I want to know at which biaxial strain in the (11-20) plane the volume per atom of Al2GaAs3 (P3m1) comes to 22.34 Å³, within 0.06 Å³. To find out, I run PBEsol calculations in GPAW 26.7.0. For this question, I am limited to -2, -1, 0, +1 and +2 %.

At 0 % the calculation gives 22.98 Å³.
My result is too high at this point. Since stretching a crystal usually gives it more volume, the next setting should be -1 %. It gives 22.67 Å³.
If I draw a straight line through the last two results, it meets the target near -2.1 %. I run the closest available setting, -2 %, and obtain 22.37 Å³.
That is close enough to the target of 22.34 Å³, and I stop after three runs.